# Finding a target elastic constant C33 among crystals of space group P-62m

Here is how I searched the 12 crystals of space group P-62m for one with an elastic constant C33 of 106 GPa, to within 8 GPa. Each elastic constant C33 was calculated separately with PET-OMat-S in UPET 0.3.1. Each candidate's volume per atom was already available from earlier calculations, and the table below lists them.

```
candidate    volume per atom (Å³)
ThNiPb                     22.821
Pd3Pt3Si2Ge                15.163
TiTaSi                     15.812
Sc3Al3Ga2Ir                17.832
Lu3Te3N                    27.029
TiNiSi                     13.174
LaNiAg                     21.055
Ti3Co3Si2Ge                13.277
Co2NiPdAs2                 13.155
TaC                        12.254
TiCrB                      11.042
Hf6Ga2Re                   20.082
```

In earlier results for crystals of space group P-62m, the ones with a larger volume per atom mostly have a lower elastic constant C33, so I picked candidates with that in mind. For ThNiPb, the first one I calculated, the result was 139 GPa. To bring the value down, the next candidate needed a larger volume per atom, so I took Lu3Te3N (27.029 Å³), which gave 109 GPa. This is therefore the crystal the search was meant to find, reached after two runs.